We seek the strain along [001] under uniaxial stress for which the calculated density of ZnGeN2 (Pna2_1) equals 5.998 g/cm³ within 0.006 g/cm³. All runs use PET-MAD-S 1.6 in UPET 0.3.1. The setting can take only the values -1, 0, +1 and +2 %, and each run uses one of these.

At 0 %, the starting point, the result is 6.075 g/cm³.

Result so far: too high. Physical basis for the next step: stretching a crystal usually lowers its density. Next setting: +2 %, giving 5.999 g/cm³. This agrees with the target of 5.998 g/cm³ to within the tolerance, which ends the search after two runs.